Here's a search for the share of Se replaced by S at which Li2Se (antifluorite) has a lattice parameter a of 5.95 Å (tolerance 0.01 Å). All runs are PBEsol, done in Quantum ESPRESSO. We can only run at 0, 25, 50, 75 and 100 %, which means the closest match among those is the best we can report.

The first setting tried is 50 %, which gives 5.80 Å. Too low. With only one point it isn't clear which way to move, so I tried 100 % next and got 5.65 Å.

Wrong direction. Going to the other side, at 25 %, gives 5.87 Å. Still not there, though the change went the right way. The next run, at 0 %, gives 5.95 Å. That sits within the tolerance of the target, so no further runs are needed. Total: four runs.